It is to be found which of 10 crystals that contain tin reaches an effective electron mass of 0.21 mₑ to within 0.01 mₑ. For this, PBEsol calculations in GPAW are run on one candidate at a time. The crystal structures had been relaxed with rev-vdW-DF2 before these calculations were made.

The minimum direct gap of each candidate, as known from earlier calculations, is listed in the following table.

| candidate | structure | minimum direct gap (eV) |
|---|---|---|
| Sn4SeS3 | Pm | 0.78 |
| GeSnSeS | Pm | 0.83 |
| Ge7SnSe6S2 | Pm | 0.80 |
| Ge3SnSe3S | Pm | 0.78 |
| Sn2Pb2Te3Se | Pm | 0.50 |
| SrSnO2 | P4mm | 1.25 |
| Ge3SnSe2S2 | Pm | 0.95 |
| BaSnO2 | P4mm | 1.15 |
| GeSn3O4 | Cm | 1.61 |
| GeSnS2 | Pmc2_1 | 1.15 |

The selection is guided by a trend seen in earlier results for crystals that contain tin: where the minimum direct gap is larger, the effective electron mass is mostly larger as well.

A first calculation was made for GeSnS2, giving 0.31 mₑ.

The last result lies above the target, which points to a crystal with a smaller minimum direct gap. Sn4SeS3, at 0.78 eV, produces 0.21 mₑ.

Since this crystal meets the target, it is taken as the result of the search, which required two runs.